Calculations with PBEsol in ABINIT 10.8.3 are made for one candidate at a time to find which of 12 crystals of four elements has a density of 6.918 g/cm³ to within 0.200 g/cm³.

The mean atomic mass is already known for all candidates and is listed as follows.

```
candidate	structure	mean atomic mass (u)
YScGaN3	P3m1	40.93
Sc2AlGaO6	R3	28.26
V7GeSnC7	P3m1	39.50
K2NbRuO6	Fm-3m	36.82
LiYAgP2	Pmmm	53.13
MgAgAuSn	F-43m	111.96
Bi4TeSeO4	Cmmm	110.65
Zn3CdSeS3	P3m1	60.46
Sn2Pb6Te5Se3	Amm2	147.22
ZrHf2TiSe8	P-42m	93.99
Sc2BiIO4	P4/mmm	61.22
Ag6AsPO8	P23	55.07
```

In earlier results for crystals of four elements, mean atomic masses and densities mostly moved in the same direction: a higher mean atomic mass, a higher density. This trend guides the selection here. Starting with Ag6AsPO8, the calculated density is 6.662 g/cm³. Since the result is below target, Zn3CdSeS3 is chosen for its higher mean atomic mass of 60.46 u. It gives 4.713 g/cm³. Contrary to the guiding rule, Zn3CdSeS3 is further from the target. Other factors besides mean atomic mass are involved, and the search goes on. Since the result is below target, Bi4TeSeO4 is chosen for its higher mean atomic mass of 110.65 u. It gives 9.582 g/cm³. Linear estimate from the last two points: mean atomic mass about 83.19 u. The closest remaining candidate is ZrHf2TiSe8, at 93.99 u, which yields 6.939 g/cm³. The search ends with ZrHf2TiSe8, which gives 6.939 g/cm³. Four runs were needed.